## Search over thickness of a film with (100) faces for a set minimum direct gap in GeO2 (rutile)

Calculations with PBE+D3, run in VASP 6.6.1, are used to find the thickness of a film with (100) faces at which GeO2 (rutile) has a minimum direct gap of 2.266 eV to within 0.040 eV. The crystal structures had been relaxed beforehand with PBEsol. Calculations are restricted to 4.4, 6.6, 8.9 and 11.1 Å, with no values in between.

The first run, at 6.6 Å, gives 2.451 eV.

As the value is too high and the direction is not yet known, the next run is at 8.9 Å. It yields 2.238 eV.

That is close enough to 2.266 eV, and the search finishes here.